Finding a target band gap among crystals of three elements

We look for a band gap of 2.6 eV, within 0.2 eV, among 16 crystals of three elements. Each candidate is calculated separately. The method is RPBE, the program GPAW. We did not relax the structures again. They had been relaxed with LDA before.

The table gives the known mean atomic mass of each candidate.

```
candidate         mean atomic mass (u)
Cu5AgSn2 (Pm)                       83
Co3NiSi8 (Cmmm)                     38
ScTaO4 (P-4m2)                      48
Ga3AlAs4 (Cm)                       67
GeSb2Te4 (I-4m2)                   118
MnSnO4 (Cmmm)                       40
MgZn2Se3 (Imm2)                     65
MgGe2O4 (Imma)                      33
Si2CO6 (C2)                         18
SnSiO4 (C2)                         35
CeFe4P12 (Im-3)                     43
AlIn3O6 (R3)                        47
YTaO4 (P-4m2)                       56
TiFe2C (Heusler)                    43
Sn2AsI (R-3m)                      110
Si2GeO6 (C2)                        25
```

For crystals of three elements, earlier results link mean atomic mass and band gap. Where the mean atomic mass is higher, the band gap is mostly smaller. This helps us pick candidates.

1. We start with Sn2AsI. The result is 0.0 eV.
2. The value is below the target. Next comes MgZn2Se3, whose mean atomic mass is lower at 65 u. The result is 2.0 eV.
3. The result is too low. A crystal with a lower mean atomic mass should help. We choose YTaO4, at 56 u, and get 2.4 eV.

The result is close enough to 2.6 eV, and the search stops here.